Among 10 crystals that contain antimony, which one reaches a density of 5.155 g/cm³, within 0.200 g/cm³? Candidates are calculated one by one with PBE in VASP 6.6.1. For all candidates, the mean atomic mass is known beforehand:

| candidate | mean atomic mass (u) |
|---|---|
| Zr5AgSb3 (P6_3/mcm) | 103.3 |
| Al4GaSb5 (R3m) | 78.6 |
| LiAgSnSb2 (P-4m2) | 95.4 |
| Ga2InSbAs2 (Cm) | 87.6 |
| KV2SbO8 (R-3) | 32.6 |
| AlIn5Sb6 (P3m1) | 111.0 |
| ZnAu2Sb2 (I4/mmm) | 140.6 |
| In3Sb2As (Imm2) | 110.5 |
| BiSb (NiAs type) | 165.4 |
| FeSb3 (Im-3) | 105.3 |

Among crystals that contain antimony, a higher mean atomic mass mostly goes with a higher density, at least in earlier results. That is a useful guide here. The first candidate is BiSb, and its density comes out as 8.269 g/cm³. With the last result too high, AlIn5Sb6 follows (mean atomic mass 111.0 u, which is lower), and it gives 5.199 g/cm³. This crystal matches 5.155 g/cm³ within tolerance, which ends the search.